### Setting biaxial strain in the (100) plane to reach a chosen in-plane stress in RuSn2 (I4/mcm)

The aim is to find the biaxial strain in the (100) plane at which RuSn2 (I4/mcm) attains an in-plane stress of 1.74 GPa (tolerance 0.30 GPa). Calculations with PET-OMat-S in UPET are used to answer this. Calculations are available only at the following settings: -1.6, -0.8, +0.8 and +1.6 %.

At −0.8 %, the initial calculation yields −1.74 GPa. At this stage the result is too low. It is known that more stretching needs more tensile stress. The search therefore moves to +0.8 %, where the value is 1.68 GPa. This lies within the tolerance, and the search ends here.